Our search covers 11 films with (11-20) faces that contain phosphorus. The target is an electron affinity of 3.628 eV with a tolerance of 0.020 eV. Each step is one calculation with HSE06@PBE in GPAW. These results rest on structures relaxed with PBE, which is another method than the one used here. For every candidate, the band gap is already known from earlier calculations. Here they are.

```
candidate            crystal structure                    film  band gap (eV)
AlIn2AsP2(11-20)                  P3m1                  10.4 Å            1.7
AlP(11-20)                    wurtzite                  11.7 Å            2.6
Al2Ga2BiSbP2(11-20)                  –  8 Å, Bi at the surface            1.6
Ga3InP4(11-20)                    P3m1                   4.0 Å            2.7
Al2InP3(11-20)                    P3m1                   4.0 Å            2.9
Al2AsP(11-20)                      R3m                   9.9 Å            1.6
Ga2PN(11-20)                         –   8 Å, N at the surface            1.8
AlGa2P3(11-20)                    P3m1                   3.9 Å            2.8
In3AsP2(11-20)                    P3m1                   4.3 Å            2.3
GaInAsP(11-20)                     R3m                   8.3 Å            1.8
AlGaIn2P4(11-20)                  P3m1                  10.1 Å            2.2
```

Among films with (11-20) faces that contain phosphorus, a larger band gap has mostly gone with a smaller electron affinity in earlier results. This helps us decide which candidate to try.

The search opens with Al2AsP(11-20), whose electron affinity turns out to be 4.344 eV. That is too high, so next we pick a crystal with a larger band gap: Ga3InP4(11-20), at 2.7 eV. It gives 3.527 eV. Following the straight line through the last two results leads to a band gap near 2.6 eV. The best match left is AlP(11-20), at 2.6 eV. Its value is 3.613 eV. That is close enough to 3.628 eV, and the search ends with this crystal.